At which pressure does the density of GaNi3Ag3Bi (Pmm2) come to 10.401 g/cm³, within 0.060 g/cm³? This is found out here by a series of calculations with PBEsol, carried out in Quantum ESPRESSO 7.5. The choice of settings is limited, since a run can be set up only at 0, 2.5, 5 and 10 GPa.

The search is started at 0 GPa, where 10.103 g/cm³ is obtained.

The result obtained so far is too low. This can be corrected by using the fact that pressure raises the density. On that basis 2.5 GPa is chosen, giving 10.368 g/cm³.

The required accuracy has been reached, and the search is finished with two runs.